The question is at which pressure the lattice parameter a of Ga5Sb2As2P (R3m) reaches 4.032 Å, within 0.006 Å. Calculations with PET-OMAD-S in UPET 0.3.1 answer it. Runs are available only at 0, 1.5, 3, 4.5 and 6 GPa.

The search starts at 1.5 GPa. The result is 4.060 Å. So far the result is too high. Because pressure usually shortens the lattice parameters, the search moved to 4.5 GPa. That run gave 4.002 Å. A linear estimate from the last two runs puts the target near 2.9 GPa. The closest setting is 3 GPa, which gives 4.029 Å. The target of 4.032 Å is reached within the tolerance. The search ends here after three runs.